The question is which of 10 crystals of space group C2 that contain nitrogen has an effective electron mass of 0.080 mₑ, within 0.020 mₑ. The effective electron mass is calculated with PBE in Quantum ESPRESSO, one candidate at a time. The band gap of each candidate is known from earlier calculations and is listed in the following table.

| candidate | band gap (eV) |
|---|---|
| Sc4AlInN6 | 1.1 |
| LiScN2O7 | 2.1 |
| AlInN2O8 | 3.2 |
| Si3Ge3N8 | 2.8 |
| AlGaN2O8 | 4.2 |
| Al2Ga2As3N | 0.4 |
| SiGe3Sn2N8 | 1.1 |
| Al4N3F3 | 2.9 |
| YSc2Al2GaN6 | 1.2 |
| YSc2Ga2InN6 | 1.7 |

In earlier results for crystals of space group C2 that contain nitrogen, the band gap and the effective electron mass mostly rise together, and this relation guided which candidate came next.

The first candidate is Sc4AlInN6, whose effective electron mass comes out as 0.419 mₑ. The value being too high, the search turns to Al2Ga2As3N, which has a smaller band gap (0.4 eV). Its calculated value is 0.069 mₑ. This crystal is therefore the one that was sought, and the search ended there.